Mo2SeS3 (single layer): finding the strain along a shortest lattice vector under uniaxial stress that gives a chosen band gap

The question is which strain along a shortest lattice vector under uniaxial stress gives Mo2SeS3 (single layer) a band gap of 2.10 eV, to within 0.01 eV. I answered it with HSE06@PBE calculations in GPAW. Geometries come from an earlier relaxation with r2SCAN. Runs are only available at -1.5, -0.75, 0, +0.75 and +1.5 %.

Starting at 0 %: 2.14 eV. That is too high, and one run doesn't tell which way to go, so I tried +1.5 %: 2.03 eV. Drawing a straight line through the last two results gives about +0.55 %. At +0.75 %, the closest setting, the result is 2.10 eV. That is close enough, so the search stops after three runs.

Full list of runs, in the order in which they were done:

```
strain (%),band gap (eV)
0,2.14
1.5,2.03
0.75,2.10
```